Out of 15 crystals that contain cadmium, we wanted the one whose band gap is 1.04 eV, give or take 0.10 eV. Each candidate was calculated in turn with HSE06, using the unnamed plane-wave code. Before these calculations, the structures were relaxed with PBE, which is a different method from the one used for the values here. For each candidate, the mean atomic mass is already known, as listed below.

```
candidate    structure  mean atomic mass (u)
CdO             P6_3mc                  64.2
ZnCdBi4           F222                 169.0
Eu3CdO4          Pm-3m                  79.0
Rb2Cd2I3Cl3      P-4m2                  88.3
CdHgTeSe          P3m1                 129.9
Cs2Cd2I3Cl3      P-4m2                  97.8
CrAlCdS4          Imma                  45.7
CdHgS2          Pmn2_1                  94.3
Mg2ZnCdO4         Amm2                  36.3
GaCd2CuS4        I-42m                  60.8
RbKCd2O3          R-3m                  56.8
Tl2Cd2I3Cl3      P-4m2                 112.1
CdHgS2             R3m                  94.3
Mg2Zn3CdO6          C2                  37.8
Al2CdS4         spinel                  42.1
```

Earlier results for crystals that contain cadmium show that those with a higher mean atomic mass mostly have a smaller band gap. That gives a sensible way to choose which candidate to try.

For the first run I took Eu3CdO4, and the result is 0.00 eV. The result is below the target. I therefore moved to a crystal with a lower mean atomic mass, namely Al2CdS4 (42.1 u), which gives 3.53 eV. A linear estimate from the last two runs gives a mean atomic mass of roughly 68.1 u. The nearest crystal still available is CdO (64.2 u), with a result of 1.02 eV. This crystal is the answer, since its result is within the tolerance of the target.